### Choosing the pressure for a wanted volume per atom of Al3Pt2 (P-3m1)

Aim: find the pressure at which Al3Pt2 (P-3m1) has a volume per atom of 15.478 Å³, within 0.060 Å³, using r2SCAN in VASP 6.6.1. The only available settings are 0, 5, 10 and 15 GPa.

At 15 GPa, the first run gives 14.777 Å³. Because pressure lowers the volume per atom, a value that is too low points to 10 GPa as the next setting. It gives 15.111 Å³. A straight line through the two latest runs hits the target at about 4.5 GPa. At 5 GPa, the nearest available setting, the result is 15.488 Å³. This is within tolerance of the target, so the search ends.